The aim is to find the biaxial strain in the (001) plane at which VAlFe2 (Heusler) has a maximum zone-centre phonon frequency without LO shift of 406.5 cm⁻¹, to within 0.7 cm⁻¹. Calculations were performed with LDA using CP2K 2026.2. The search is restricted to the computed settings, namely -1, -0.5, 0 and +1 %.

At +1 %, the initial calculation yields 392.8 cm⁻¹. A value that is too low at the outermost setting leaves only one direction open. This was the outcome of the first run, and the search continued with -0.5 %, which gave 400.7 cm⁻¹. Continuing in the same direction, the calculation at -1 % gives 406.2 cm⁻¹. The result is close enough to 406.5 cm⁻¹, so no further runs are needed. The search took three runs.